Determination of the thickness of a film with (11-20) faces yielding a specified electron affinity for Mg2Cd2TeSe3 (P3m1)

Calculations with PBE in the unnamed code were used to find the thickness of a film with (11-20) faces at which Mg2Cd2TeSe3 (P3m1) attains an electron affinity of 4.064 eV, within 0.030 eV. The settings available for the runs are limited to 4.4, 6.6, 8.8 and 11 Å.

At 4.4 Å, the first calculation yielded 3.522 eV.

With the first run placed at the end of the range and its value found to be too low, the settings on one side were excluded. The calculation at 8.8 Å followed and gave 3.977 eV.

The last step went in the right direction but not far enough, so the next run was made further on, at 11 Å. It gave 4.048 eV.

The target of 4.064 eV was thus met within the tolerance, and no further runs were made.

In the following table, each run is listed in the order of its execution.

```
thickness (Å)  electron affinity (eV)
4.4                             3.522
8.8                             3.977
11                              4.048
```